The question was which of 14 crystals that contain germanium would give an estimated Vickers hardness of 1.6 GPa, with a tolerance of 0.2 GPa. Candidates were calculated one after the other with SevenNet-0 in SevenNet 0.13.0. The volume per atom of each candidate was already known from earlier calculations and is listed below.

| candidate | structure | volume per atom (Å³) |
|---|---|---|
| Ge3Sn5 | P-43m | 31.776 |
| Si4GeSn3 | R3 | 24.054 |
| Ge3Sn3N8 | P-6 | 14.906 |
| Ge11Sn | Cm | 24.801 |
| Si4GeSn2 | R3m | 24.405 |
| SiGe | Imm2 | 22.041 |
| GeC7 | P-43m | 6.755 |
| Ge11C | Cm | 21.148 |
| Si10GeSn | Cm | 21.530 |
| Si9Ge | R3m | 20.682 |
| Si3Ge2SnC2 | Pm | 16.572 |
| Si5Ge8Sn6C | Pm | 24.600 |
| SiGe8Sn | Cm | 24.460 |
| Si5Ge3 | P-43m | 21.509 |

Among crystals that contain germanium, earlier results indicated that the estimated Vickers hardness was mostly lower where the volume per atom was larger. The search was guided by this.

The search began with SiGe. Its estimated Vickers hardness was calculated as 5.0 GPa.

Because the last result was too high, Si5Ge8Sn6C, with a larger volume per atom of 24.600 Å³, was calculated next and gave 2.7 GPa.

A linear estimate based on the last two results gave a volume per atom of about 25.824 Å³. Ge11Sn, with 24.801 Å³, came nearest of the candidates left and gave 1.5 GPa.

This was the crystal in question, found after three runs.